This search uses PBEsol in VASP to find out at which share of As replaced by Sb the lattice parameter b of GaIn4As5 (Imm2) comes to 22.5919 Å, within 0.0800 Å. For this, the options are 0, 40, 60, 80 and 100 %, with nothing outside that list.

The search opens with a run at 0 %. The result is 21.2409 Å. Run one used an extreme setting, and its value was too low. That leaves settings on one side only, and 40 % comes next, giving 21.8889 Å. A straight line through the last two runs reaches the target at about 83 %. The nearest available setting is 80 %, which gives 22.5489 Å. This is close enough to 22.5919 Å, and the search ends.

Here are all the runs from above, in the order they were carried out.

| share replaced (%) | b (Å) |
|---|---|
| 0 | 21.2409 |
| 40 | 21.8889 |
| 80 | 22.5489 |